At what share of O replaced by As does Y2O3 (P-3m1) reach a maximum gap near the Fermi level of 5.76 eV, within 0.20 eV? To find out, I run calculations with HSE06 in VASP. All structures had first been relaxed using r2SCAN. For reference, the settings that can be run are 0, 3.7, 5.56 and 11.11 %. Values in between cannot be computed directly.

I start at 5.56 %, which gives 2.41 eV. This is below the target. To see how the value responds, I run at 3.7 % as well and get 3.19 eV. That moved toward the target without reaching it. Going further, to 0 %, gives 5.76 eV. That is close enough to the target of 5.76 eV, and the search stops after three runs.

The table below lists all runs described above, in the order in which they were made.

| share replaced (%) | max. gap near the Fermi level (eV) |
|---|---|
| 5.56 | 2.41 |
| 3.7 | 3.19 |
| 0 | 5.76 |